# Finding the biaxial strain in the (010) plane that gives Au4Mo (C2/m) a chosen maximum atomic spin moment

This section looks for the biaxial strain in the (010) plane at which Au4Mo (C2/m) has a maximum atomic spin moment of 1.04 μB. A deviation of 0.01 μB is allowed. The calculations use PBEsol in ABINIT 10.8.3. We were limited to runs at -1, 0, +1 and +2 %.

The first calculation is at +1 %. The result is 1.19 μB.

This value is too high. One run does not show which way to go. So a second run is made at −1 %. It gives 1.04 μB. This value is close enough to 1.04 μB. No further runs are needed.